Finding the pressure for a target lattice parameter c in AlNiCu (Imma)

The workflow varies the pressure for AlNiCu (Imma). It stops when the calculated lattice parameter c is within 0.004 Å of 6.718 Å. All runs use rVV10 in the unnamed plane-wave code. Calculations are restricted to the settings 0, 1.5, 3, 4.5 and 6 GPa.

At 0 GPa, the first run gives 6.739 Å.

The value so far is too high. Since pressure usually shortens the lattice parameters, the next setting is taken from the side this points to. That setting is 1.5 GPa. It gives 6.716 Å.

The result matches the target of 6.718 Å within the tolerance. No further runs are needed.

Interpolation gives about 1.37 GPa as the setting for exactly 6.718 Å.